Which of these 11 crystals of three elements reaches a Debye temperature of 312.3 K, within 30.0 K? Candidates are calculated singly with r2SCAN in the unnamed plane-wave code. The table below lists the mean atomic mass of each candidate, known in advance.

| candidate | mean atomic mass (u) |
|---|---|
| Ge3Sn2C (Imm2) | 77.89 |
| AlGa2Sb3 (I-4m2) | 88.62 |
| Sc3AlN4 (P4/mmm) | 27.23 |
| AlCu2Pt (P-3m1) | 87.29 |
| LuNbO4 (P2/c) | 55.31 |
| Si7SnC8 (F-43m) | 25.71 |
| AlCo2Mo (P4/mmm) | 60.20 |
| TaNbMo2 (Cmmm) | 116.44 |
| ZrHf3N4 (P-6m2) | 85.34 |
| GeSn2Te4 (C2/m) | 117.21 |
| Nb2RuMo (P4/mmm) | 95.71 |

Use the trend found earlier for crystals of three elements: a higher mean atomic mass mostly means a lower Debye temperature. Calculating Sc3AlN4 first yields a Debye temperature of 948.7 K. This is too high, so a crystal with a higher mean atomic mass comes next: Nb2RuMo, with a mean atomic mass of 95.71 u. It gives 417.8 K. By a straight line through the last two points, the target needs a mean atomic mass near 109.32 u. TaNbMo2, with 116.44 u, is closest among the rest and yields 326.7 K. The search ends here: this crystal is the one sought, after three runs.